### Finding the right share of Zn replaced by Cd for a chosen density in MgZnSeS (R3m)

At which share of Zn replaced by Cd does the density of MgZnSeS (R3m) reach 3.998 g/cm³, within 0.020 g/cm³? Calculations with PET-MAD-S 1.6 in UPET 0.3.1 can answer this. Runs were possible at a fixed set of settings only. These were 0, 33.3, 66.7 and 100 %.

At 33.3 %, the calculation gives 3.797 g/cm³. That is too low. One run does not show which way to go, so we try 0 %. It gives 3.664 g/cm³. That step went the wrong way. So we try 100 %, on the other side. It gives 3.998 g/cm³. The value is within the tolerance. No further runs are needed.